### Finding the pressure that gives NaN3 (R-3m) a set density

VASP calculations with r2SCAN guide the search. The target is a density of 2.048 g/cm³ for NaN3 (R-3m), within 0.020 g/cm³. We vary the pressure. We can run the calculation only at 0, 2.5, 5, 7.5 and 10 GPa.

Run one uses 0 GPa and yields 1.903 g/cm³.

Physics points the way here: pressure raises the density. With the value too low, we pick 5 GPa. The result is 2.176 g/cm³.

We draw a straight line through the last two results. It hits the target near 2.7 GPa. We run at 2.5 GPa, the closest setting, and get 2.059 g/cm³.

That is close enough to 2.048 g/cm³, and we stop here after three runs.